Search among crystals of space group Pm-3m that contain selenium for a target elastic constant C12

Which of 8 crystals of space group Pm-3m that contain selenium has an elastic constant C12 of 24 GPa, within 1 GPa? Candidates are calculated one after another with SevenNet-0 in SevenNet. The mean nearest-neighbour distance of each candidate is known from earlier calculations and is listed below.

<table>
<tr><th>candidate</th><th>mean nearest-neighbour distance (Å)</th></tr>
<tr><td>Ca3SnSe</td><td>2.9349</td></tr>
<tr><td>MgZn3Se4</td><td>2.7078</td></tr>
<tr><td>Mg3ZnSe4</td><td>2.7445</td></tr>
<tr><td>Ca4Te3Se</td><td>3.1552</td></tr>
<tr><td>Ca3ZnSe4</td><td>2.9171</td></tr>
<tr><td>Sr4Te3Se</td><td>3.3130</td></tr>
<tr><td>Ge4Te3Se</td><td>2.9688</td></tr>
<tr><td>Zn4Te3Se</td><td>2.8356</td></tr>
</table>

Earlier results for crystals of space group Pm-3m that contain selenium show that those with a larger mean nearest-neighbour distance mostly have a lower elastic constant C12. This is used to guide the choice of candidates. The first candidate is Mg3ZnSe4, with an elastic constant C12 of 49 GPa. Since the value is too high, Ca4Te3Se is calculated next for its larger mean nearest-neighbour distance of 3.1552 Å. The result is 23 GPa. This matches 24 GPa within the tolerance, so the search is concluded with this crystal.